We look for the biaxial strain in the (001) plane that brings the strain normal to the plane of NiPt7 (P2/m) to -2.1 %, to within 0.2 %, with MACE-MPA-0 calculations run in MACE. Runs can be done only at -2, -1, +1 and +2 %.

The run at -1 % comes first and returns 1.1 %. The current result is too high. Because a crystal that is stretched in a plane usually gets thinner across it, the step goes to +1 %. It gives -1.1 %. A linear estimate based on the last two runs gives about +1.9 %. The closest setting available is +2 %, with -2.2 %. That meets the target -2.1 % within the tolerance. Search complete after three runs.